**Tuning the band gap of ZnCdO2 (P3m1) by thickness of a film with (11-20) faces**

We want the thickness of a film with (11-20) faces at which ZnCdO2 (P3m1) has a band gap of 0.909 eV, with a tolerance of 0.020 eV. Each run is a PBEsol calculation in VASP. For this question, the set of allowed settings is fixed: 5.1, 6.8, 8.4 and 10.1 Å.

The first setting tried is 8.4 Å, which gives 0.748 eV. This is too low. One run does not show which direction to go, so a second run is made at 5.1 Å. It gives 1.131 eV. The target is between what 5.1 Å and 8.4 Å give. The next setting, 6.8 Å, lies between them and gives 0.909 eV. This result is within the tolerance, and the search ends after three runs.